## The density of states near the Fermi level of crystals that contain indium: looking for a match

Here, 10 crystals that contain indium are candidates for a density of states near the Fermi level of 0.129 states/eV per atom, with a tolerance of 0.010 states/eV per atom. Their densities of states near the Fermi level are calculated singly with PBE, run in Quantum ESPRESSO, until one fits.

The following table gives the mean nearest-neighbour distance for every candidate, taken from earlier calculations.

| candidate | structure | mean nearest-neighbour distance (Å) |
|---|---|---|
| In2CuSn | P3m1 | 2.8788 |
| InNi3AgBi | P-6m2 | 2.6592 |
| In2CuSn | P4/mmm | 2.9542 |
| TiIn | P4/mmm | 3.0055 |
| Ga3InAs2N2 | Pm | 2.1246 |
| InP | rock salt | 2.7668 |
| In2B | Pnnm | 2.4397 |
| ScInPd2 | Heusler | 2.8537 |
| Li2InAg | F-43m | 2.8456 |
| Zr2InC | P6_3/mmc | 2.5242 |

Among crystals that contain indium, previous calculations indicate that a larger mean nearest-neighbour distance usually goes with a higher density of states near the Fermi level. This trend informs which candidate to examine next.

1. Beginning with ScInPd2, the density of states near the Fermi level is found to be 0.511 states/eV per atom.
2. Since the value is too high, the next candidate should have a smaller mean nearest-neighbour distance. In2B, with 2.4397 Å, gives 0.326 states/eV per atom.
3. Too high, then. Moving to a smaller mean nearest-neighbour distance leads to Ga3InAs2N2 (2.1246 Å), for which the calculation returns 0.125 states/eV per atom.

The result identifies this crystal as the one sought, which concludes the search.